### Biaxial strain in the (0001) plane as a means of setting the volume per atom of Ga2In2TeSe3 (P3m1)

The following runs, performed with PET-OMat-S+D3(BJ) in UPET, seek the biaxial strain in the (0001) plane that brings the volume per atom of Ga2In2TeSe3 (P3m1) to 28.23 Å³, with a tolerance of 0.09 Å³. Calculations are available only at the following settings: -4.5, -3, -1.5 and 0 %.

At −4.5 %, the initial calculation yields 26.45 Å³. So far the result is too low. It is known that stretching a crystal usually gives it more volume. The search therefore moves to −3 %, which yields 27.03 Å³.

The straight line defined by the last two runs meets the target at approximately +0.1 %. The next run is therefore made at 0 %, the nearest available setting, giving 28.17 Å³. This value meets the target of 28.23 Å³ within the tolerance, which concludes the search.

For reference, all runs are summarised below in chronological order.

| strain (%) | volume per atom (Å³) |
|---|---|
| −4.5 | 26.45 |
| −3 | 27.03 |
| 0 | 28.17 |